Tuning the transverse speed of sound of ScN (rock salt) by share of Sc replaced by Y

This section records a search for the share of Sc replaced by Y at which the transverse speed of sound of ScN (rock salt) equals 6.3 km/s to within 0.1 km/s. All runs used PET-MAD-S 1.6 in UPET. The answer has to come from runs at 0, 25, 50, 75 and 100 %, as I cannot run at any other setting.

I started at 100 %, which gives 4.6 km/s. The first run was at an extreme setting and gave a value that was too low. Only settings on one side of it remain, so I continued with 75 %, which gives 4.8 km/s. The last step went the right way but not far enough, so I ran 50 %, further on. It gives 5.1 km/s. That was the right direction, but not far enough. The next run, at 25 %, gives 5.6 km/s. The change went the right way but fell short. Going further, to 0 %, gives 6.3 km/s. With this result the search is finished, after five runs in total.